## A crystal with the wanted volume per atom among crystals that contain phosphorus

This search covers 12 crystals that contain phosphorus. The aim is a volume per atom of 33.84 Å³, within 0.50 Å³, calculated with RPBE+D3 in GPAW 26.7.0, one crystal after another.

Known beforehand for all candidates, the mean atomic mass is:

| candidate | structure | mean atomic mass (u) |
|---|---|---|
| Mg2PCl | P3m1 | 28.76 |
| InP | R-3m | 72.90 |
| BP | R-3m | 20.89 |
| Ga4As3P | P-43m | 66.83 |
| Li3PS4 | I-42m | 22.50 |
| SnPbAsP | R3m | 107.95 |
| InP | zinc blende | 72.90 |
| AlP | zinc blende | 28.98 |
| Li3P | P6_3/mmc | 12.95 |
| GaP | zinc blende | 50.35 |
| Ga3As2P | Imm2 | 65.00 |
| AlP | R-3m | 28.98 |

Earlier results for crystals that contain phosphorus show that those with a higher mean atomic mass mostly have a larger volume per atom. This guides the choice of candidates.

We begin the search at InP (zinc blende), which yields 26.10 Å³.

We need a higher value and turn to SnPbAsP, with a higher mean atomic mass of 107.95 u. It returns 33.77 Å³.

This crystal fits 33.84 Å³, so the search closes after two runs.